Among 8 crystals that contain selenium, we look for one with an effective hole mass of 0.111 mₑ, within 0.020 mₑ. We calculate candidates one by one with PBE+D3 in Quantum ESPRESSO 7.5. PBE+D3(BJ) supplies the relaxed structures on which these calculations rest.

Earlier calculations give the minimum direct gap of each candidate:

```
candidate           minimum direct gap (eV)
In2SeS (P-3m1)                          0.6
GaInSe2 (R3m)                           0.3
In4Se3S (P3m1)                          0.4
GaInSe2 (P6_3mc)                        0.4
BiSbTeSe2 (R3m)                         0.3
Al2SeS (P-6m2)                          2.4
Sb4Te3Se3 (Pmn2_1)                      0.4
Al4Se3S (P3m1)                          2.2
```

Among crystals that contain selenium, a larger minimum direct gap mostly goes with a larger effective hole mass, according to earlier results. This guides our next pick.

We begin the search with In2SeS and obtain 0.188 mₑ.

We need a lower value, so we choose BiSbTeSe2, with a smaller minimum direct gap of 0.3 eV. Its result is 0.125 mₑ.

The result lies within the tolerance of the target, which makes this the crystal we seek.